Locating a target maximum zone-centre phonon frequency without LO shift among crystals of space group Cm

The search is for a crystal among 9 crystals of space group Cm whose maximum zone-centre phonon frequency without LO shift is 293 cm⁻¹, within 10 cm⁻¹. Candidates are calculated one at a time with PBEsol in the unnamed plane-wave code.

The table below lists the bulk modulus of each candidate, taken from calculations made earlier.

| candidate | bulk modulus (GPa) |
|---|---|
| Si7Ge4Sn | 78.72 |
| CdCu2SiSeO3 | 106.79 |
| MgCu2SiSe3S | 71.60 |
| Ga6SbAsP4 | 75.15 |
| MgHgS2 | 58.07 |
| YSc2AlN4 | 183.63 |
| ZnCd3HgSe5 | 53.76 |
| AlInBSb3 | 59.56 |
| Zn2CdTe2S | 53.02 |

Earlier results for crystals of space group Cm show that those with a higher bulk modulus mostly have a higher maximum zone-centre phonon frequency without LO shift. This relation guides the choice among the candidates.

For MgCu2SiSe3S, the first candidate, the calculated maximum zone-centre phonon frequency without LO shift is 457 cm⁻¹. The result is too high. The next candidate therefore has a lower bulk modulus: Zn2CdTe2S, at 53.02 GPa, which gives 295 cm⁻¹. It is thus the crystal that was looked for.